Selecting from silver-doped crystals on the basis of change in volume per atom

Among 11 silver-doped crystals, we seek one with a change in volume per atom of 0.50 % to within 0.07 %, calculating the change in volume per atom with EAM in LAMMPS 22 Jul 2025 for one candidate at a time. Earlier calculations provide the distance to the site's neighbours for every candidate, as summarised in the following table.

| candidate | crystal structure | defect | mean distance to neighbours (Å) |
|---|---|---|---|
| Fe | fcc | Ag-doped, cell of 27 atoms | 2.6372 |
| MgAuPd6 | P4/mmm | Ag-doped, cell of 32 atoms | 2.7940 |
| Al | fcc | Ag-doped, cell of 27 atoms | 2.8700 |
| Ni5Pd | C2/m | Ag-doped, cell of 36 atoms | 2.6270 |
| TaWMo2 | Heusler | Ag-doped, cell of 32 atoms | 2.7907 |
| Fe6PdPt | P4/mmm | Ag-doped, cell of 32 atoms | 2.6485 |
| PtMo3 | Pm-3n | Ag-doped, cell of 32 atoms | 2.8347 |
| Mo | bcc | Ag-doped, cell of 32 atoms | 2.7452 |
| Cu | fcc | Ag-doped, cell of 27 atoms | 2.6075 |
| Al4CuPt | P4/mmm | Ag-doped, cell of 24 atoms | 2.6417 |
| FeCo | CsCl type | Ag-doped, cell of 32 atoms | 2.5450 |

For silver-doped crystals, earlier data suggest that the change in volume per atom is mostly smaller where the distance to the site's neighbours is larger, which is used to direct the search.

The search starts with Ag-doped Fe, yielding 2.34 %. Since the result lies above the target, the next candidate should have a larger distance to the site's neighbours. The choice is Ag-doped PtMo3 (2.8347 Å), giving 0.35 %. Joining the two most recent results with a straight line indicates a distance to the site's neighbours of roughly 2.8198 Å. Ag-doped MgAuPd6, at 2.7940 Å, is the closest remaining choice and returns 0.33 %. For Ag-doped MgAuPd6, the value departed from the target rather than approaching it, which shows that the distance to the site's neighbours is not the sole factor. Further candidates are considered. With the value too low, a smaller distance to the site's neighbours is sought, and Ag-doped Mo (2.7452 Å) is selected. It returns 0.51 %. With 0.51 %, Ag-doped Mo satisfies the target of 0.50 % after four runs.